At which share of Cd replaced by Hg does the lattice parameter b of ZnCd5Te3Se3 (Cm) come to 4.420 Å, within 0.001 Å? We answer this with PBEsol runs in VASP 6.6.1. The setup allows runs at 0, 20, 60, 80 and 100 % and at no other settings.

Starting point 80 %. Result: 4.412 Å.

The result lies below the target. To find out which way to go, we run at 100 % and get 4.420 Å.

That lies close enough to 4.420 Å, and the search ends after two runs.